Selecting from crystals of space group I4/mmm by maximum zone-centre phonon frequency without LO shift

Which of 15 crystals of space group I4/mmm has a maximum zone-centre phonon frequency without LO shift of 1337 cm⁻¹, within 50 cm⁻¹? We calculated the maximum zone-centre phonon frequency without LO shift with PBEsol in Quantum ESPRESSO 7.5, one candidate at a time.

Earlier calculations provide the mean nearest-neighbour distance for all candidates. The table lists them.

| candidate | mean nearest-neighbour distance (Å) |
|---|---|
| Nb2Mo | 2.756 |
| SrN2 | 1.661 |
| SrAg2Ge2 | 2.710 |
| HfTi2N3 | 2.088 |
| Sc2GaN3 | 2.152 |
| CoCu2 | 2.449 |
| Ti2TaW5 | 2.737 |
| VAl3 | 2.641 |
| Ba2CaN2 | 2.449 |
| Na2MgF4 | 2.020 |
| Zr2Ag | 2.987 |
| RuGe2 | 2.641 |
| NbAl3 | 2.702 |
| CaPd2Ge2 | 2.644 |
| BaMg2Si2 | 2.775 |

We guided the choice by a trend seen in earlier results for crystals of space group I4/mmm. Those with a larger mean nearest-neighbour distance mostly show a lower maximum zone-centre phonon frequency without LO shift.

We began with Nb2Mo, which gives 225 cm⁻¹.

The value is too low. The next candidate, SrN2, has a smaller mean nearest-neighbour distance of 1.661 Å and gives 1556 cm⁻¹.

The result exceeds the target. Na2MgF4, with its larger mean nearest-neighbour distance of 2.020 Å, gives 574 cm⁻¹.

The search ends here with no result. The mean nearest-neighbour distance sought lies between 1.661 Å and 2.020 Å, as follows from the computed values and the search rule. None of the uncomputed candidates falls in this window. The closest result remains that of SrN2, at 1556 cm⁻¹, against a target of 1337 cm⁻¹.